Finding the biaxial strain in the (100) plane that gives Ni4SiGe3 (Pm) a chosen volume per atom

Using LDA in SIESTA, we look for the biaxial strain in the (100) plane at which Ni4SiGe3 (Pm) reaches a volume per atom of 12.23 Å³, allowing a deviation of 0.01 Å³. Runs exist for -2.4, -1.6, -0.8 and 0 % and for no other settings, so the question has to be answered on this grid.

Our first run is at 0 %. It gives 12.47 Å³. Our current result is too high. We know from physics that stretching a crystal usually gives it more volume. This points to −1.6 % as the next setting, and the calculation gives 12.30 Å³. From a straight line through the two latest points, the target should lie near −2.26 %. The closest setting available, −2.4 %, yields 12.23 Å³. This result is close enough to the target of 12.23 Å³, and the search stops after three runs.

All of the runs discussed so far are collected in the following table in the order they were carried out.

| strain (%) | volume per atom (Å³) |
|---|---|
| 0 | 12.47 |
| −1.6 | 12.30 |
| −2.4 | 12.23 |